The mean nearest-neighbour distance of Au2SnPbO4 (P-3m1) should reach 2.1126 Å, within 0.0020 Å. The pressure needed for this is found by MACE-MPA-0 calculations in MACE. The available settings are limited to 0, 2.5, 5 and 10 GPa.

At 5 GPa, the first run yields 2.0876 Å. Because pressure usually brings the atoms closer together, a value that is too low points to the next setting, 0 GPa. It gives 2.1131 Å. This satisfies the target within tolerance, and the search ends.